One at a time, 12 crystals that contain hafnium are calculated with PBEsol in Quantum ESPRESSO 7.5 until one shows a density of 8.752 g/cm³, within 0.300 g/cm³.

The table below lists the mean atomic mass, already known, for each candidate.

```
candidate            mean atomic mass (u)
Hf2TaC3 (Immm)                         96
Hf2NbVN4 (P-6m2)                       70
HfCrN2 (Pmm2)                          65
Hf4TaC5 (I4/mmm)                       95
Ba3HfTiO7 (I4mm)                       63
Hf3Ti (Cu3Au type)                    146
HfSi3O8 (C2/m)                         33
ZrHf2VO8 (Cmmm)                        52
Hf2VN3 (I4/mmm)                        75
CaHfAg2Sn4 (P4/mmm)                   114
Hf5NbN6 (C2/m)                         89
Hf2W3N5 (R-3m)                         98
```

For crystals that contain hafnium, earlier results indicate that the density is mostly higher where the mean atomic mass is higher. The search uses this as a guide. The first candidate is HfSi3O8, and its density comes out as 6.071 g/cm³. With the result below the target, Ba3HfTiO7 is chosen for its higher mean atomic mass of 63 u. It gives 6.972 g/cm³. Taking a straight line through the last two results, a mean atomic mass of about 122 u should meet the target. This makes CaHfAg2Sn4, at 114 u, the next choice, and it gives 8.601 g/cm³. Since this is within the tolerance of the target value, this crystal is the one that was looked for, found after three runs.